At which strain along [001] under uniaxial stress does the minimum direct gap of CsLaSn2O6 (P4/mmm) reach 1.15 eV, within 0.01 eV? We answer this with BLYP calculations in SIESTA. All structures come from a prior relaxation with r2SCAN. Only -1.5, -1, -0.5 and 0 % are available as settings for the runs.

We start at 0 % and get 1.05 eV.
Our first run sits at an extreme setting, and its value comes out too low. Only settings on one side remain, so we try −0.5 % next, which gives 1.10 eV.
Fitting a straight line to the last two runs puts the target near −1.00 %. We take −1 %, the closest setting, which yields 1.15 eV.
That is within the tolerance, so no further runs are needed.